## Screening films that contain carbon by ionisation energy

Among 12 films that contain carbon, we look for an ionisation energy of 4.1 eV, with a tolerance of 0.2 eV. The ionisation energy is calculated with HSE06@PBE in GPAW, one crystal after another. Before these calculations, all structures had been relaxed with r2SCAN.

For each candidate the band gap is already known from earlier calculations:

| candidate | crystal structure | film | band gap (eV) |
|---|---|---|---|
| Al4CO4(010) | Cmc2_1 | 8.6 Å | 2.18 |
| LaCO(010) | C2/m | 4.0 Å | 5.03 |
| Rb2PdC2(11-20) | P-3m1 | 10.7 Å | 2.01 |
| MgCd2C3N6(010) | C2/m | 10.3 Å | 3.39 |
| GeSiC2(100) | P-4m2 | 7.9 Å, H-capped | 3.05 |
| HfSiC2(11-20) | P3m1 | 10.1 Å | 2.04 |
| Ag2CO3(001) | P2_1/m | 14.8 Å | 2.13 |
| MgC2(001) | I4/mmm | 11.2 Å | 3.55 |
| LiHC2O2(010) | P-1 | 9.4 Å | 4.50 |
| CO2(100) | P4_12_12 | 6.0 Å | 6.87 |
| KSeCN(010) | Pbcm | 10.0 Å | 4.60 |
| Rb2PtC2(11-20) | P-3m1 | 5.5 Å | 1.22 |

For films that contain carbon, earlier results suggest that the band gap and the ionisation energy tend to rise together. That helps in choosing which candidate to try.

We start with GeSiC2(100), which gives 5.3 eV. Too high, so we pick a smaller band gap. For Ag2CO3(001), with 2.13 eV, we get 7.4 eV. The result for Ag2CO3(001) moved away from the target, against the rule of thumb. So the band gap is not all that counts. We continue the search. We need a lower value, so we choose Rb2PtC2(11-20) with its smaller band gap of 1.22 eV. It gives 1.8 eV. A straight line through the last two results puts the target at a band gap of about 1.59 eV. Of the crystals left, Rb2PdC2(11-20) comes nearest, at 2.01 eV, and gives 3.2 eV. The result is below the target. Next is HfSiC2(11-20), with a larger band gap of 2.04 eV, which gives 4.1 eV. This is the crystal we were after, which ends the search after five runs.